## A search for a given volume per atom among crystals of space group P-6m2

We search 11 crystals of space group P-6m2 for a volume per atom of 20.54 Å³, within 0.60 Å³, using PBE calculations in VASP, one candidate after another.

Each candidate's mean atomic mass is given below. It does not need to be calculated:

| candidate | mean atomic mass (u) |
|---|---|
| TaWSi4 | 79.52 |
| NbSe2I | 94.44 |
| Si3Sb2Te | 75.90 |
| Mg2Si3N | 24.48 |
| Zr2Cl | 72.63 |
| B3C2 | 11.29 |
| ScInTeSe | 91.59 |
| CdBr3 | 88.03 |
| NaAl2 | 25.65 |
| Cd7S | 102.37 |
| Nb2SiO3 | 43.65 |

The choice is guided by earlier results for crystals of space group P-6m2, where a larger volume per atom is mostly found together with a higher mean atomic mass. The first candidate is ScInTeSe, with a volume per atom of 28.89 Å³. The result is too high, so the search moves to a lower mean atomic mass. For Zr2Cl, with 72.63 u, the value is 21.25 Å³. With the value above the target, Nb2SiO3 is chosen for its lower mean atomic mass of 43.65 u. It yields 20.70 Å³. Here the search ends, since this is the crystal we wanted.